This section determines the thickness of a film with (110) faces for which AlP (zinc blende) has a mean nearest-neighbour distance of 2.3587 Å, with a tolerance of 0.0030 Å. The calculations were done with CP2K at the PBE level. Runs are limited to 3.9, 7.8, 11.7 and 15.6 Å.

The first run, at 3.9 Å, gives 2.2996 Å. Run 1 was made at an extreme setting. Its result falls short of the target, which leaves the settings on one side as the only candidates. 11.7 Å follows and yields 2.3578 Å. The result is within the tolerance, so no further runs are needed. Total: two runs.